Calculations with LAK in VASP are used, one candidate at a time, to find which of 12 crystals of three elements reaches an effective hole mass of 0.39 mₑ, allowing 0.06 mₑ. Before these calculations, each structure was relaxed with r2SCAN. The following table gives, for each candidate, the minimum direct gap obtained in earlier calculations.

| candidate | structure | minimum direct gap (eV) |
|---|---|---|
| Mg3Zn5S8 | Pm | 3.6 |
| Si2Ge3Sn | Pmn2_1 | 0.5 |
| ZrSi4C5 | R3m | 1.1 |
| Ti2Pb3O7 | I4/mmm | 2.4 |
| B4PN3 | Cm | 1.6 |
| TaNbO5 | P2/m | 2.4 |
| GaAlAs2 | Cm | 1.8 |
| Sc5GaN6 | Amm2 | 2.2 |
| GaIn4P5 | Imm2 | 1.7 |
| Al4Sb3As | Amm2 | 1.1 |
| ZrSi3O8 | Immm | 3.9 |
| Zr2HfO6 | P-3m1 | 4.4 |

Earlier results for crystals of three elements point to a tendency for the effective hole mass to be larger when the minimum direct gap is larger, and the search makes use of this.

1. The first candidate is GaAlAs2, with a calculated effective hole mass of 0.27 mₑ.
2. As the result is too low, the search moves to a larger minimum direct gap and takes Sc5GaN6 (2.2 eV), which comes out at 0.40 mₑ.

This result lies within the tolerance, and the crystal is the one sought.